# A target formation energy among crystals of space group R-3m

The target is a formation energy of −2.9444 eV/atom, within 0.1000 eV/atom. The candidates are 15 crystals of space group R-3m. Each is calculated in turn with SevenNet-0 in SevenNet.

The table gives the mean nearest-neighbour distance for each candidate. These values come from earlier calculations.

```
candidate,mean nearest-neighbour distance (Å)
MoB2,1.94
Sr3Ta2O8,2.01
Ni3Pb2S2,2.36
CdPbF4,2.40
TiNb2C,2.38
CoNi,2.47
Au4Ru,2.80
Li3Ga2,2.68
Gd2Zn17,2.64
Ca2Hg3Si,3.06
LiSbF4,2.17
Zr2Hf3N5,2.26
FeNi2Pt,2.54
Au2BrO3,2.21
NiRuSi4,2.37
```

Earlier results for crystals of space group R-3m show a pattern. Those with a larger mean nearest-neighbour distance mostly have a higher formation energy. This guides the choice.

We start with LiSbF4. The result is −2.3694 eV/atom. Too high. The next candidate needs a smaller mean nearest-neighbour distance. We take Sr3Ta2O8, at 2.01 Å. The result is −2.9966 eV/atom. Sr3Ta2O8 meets the target with −2.9966 eV/atom. The search took two runs.